Identifying a crystal with a prescribed ionisation energy among films with (100) faces

This section searches 10 films with (100) faces for one whose ionisation energy equals 2.828 eV, allowing a deviation of 0.050 eV. Each candidate is calculated separately in VASP with PBEsol.

Earlier calculations provide the mean nearest-neighbour distance for every candidate. These values are collected below.

```
candidate          crystal structure                     film  mean nearest-neighbour distance (Å)
AlGa2As2P(100)                 I-4m2                    5.9 Å                               2.3986
LaCuSO(100)                   P4/nmm                    3.9 Å                               2.2648
Ga2In3P5(100)                  I-4m2                    8.0 Å                               2.4302
MgSiO3(100)                     Pnma                    9.9 Å                               1.7909
B3P2N(100)                      Imm2                    7.5 Å                               1.6605
K2Zn6O7(100)                P4_2/mnm                   10.8 Å                               2.0124
La2Zn2BiSbO2(100)                  –   8 Å, Bi at the surface                               2.4566
GaInAs2(100)                       –  12 Å, As at the surface                               2.4847
KCuS2(100)                      Cmcm                    5.4 Å                               2.3878
Al3Ga2As3P2(100)                Imm2                    7.9 Å                               2.3880
```

The choice of candidates draws on earlier results for films with (100) faces, which indicate that a larger mean nearest-neighbour distance mostly goes together with a lower ionisation energy. For LaCuSO(100), the first crystal considered, the ionisation energy comes out as 4.275 eV. This value is too high, so a crystal with a larger mean nearest-neighbour distance is considered next: La2Zn2BiSbO2(100), whose mean nearest-neighbour distance is 2.4566 Å. It gives 2.836 eV. As this value is within the tolerance of the target, the search is concluded, and this crystal is the one sought.